We want to find the thickness of a film with (0001) faces at which AlGaO3 (R-3) attains a mean nearest-neighbour distance of 1.864 Å, to within 0.002 Å. This is done with a series of calculations using PBEsol in VASP. The settings available for the runs are limited to 4.4, 8.8, 13.3 and 17.7 Å.

At 8.8 Å, the initial run gives a value of 1.855 Å.
The value so far lies below the target. Since one run cannot show the direction to go, we try 17.7 Å next and obtain 1.868 Å.
With the target enclosed by the runs at 8.8 Å and 17.7 Å, the next choice is 13.3 Å, between these two settings. There the result is 1.863 Å.
This lies within the tolerance of the target, so the search ends here.

For reference, every run discussed so far is collected in the following table, in the order in which it was carried out.

```
thickness (Å)  mean nearest-neighbour distance (Å)
8.8                                          1.855
17.7                                         1.868
13.3                                         1.863
```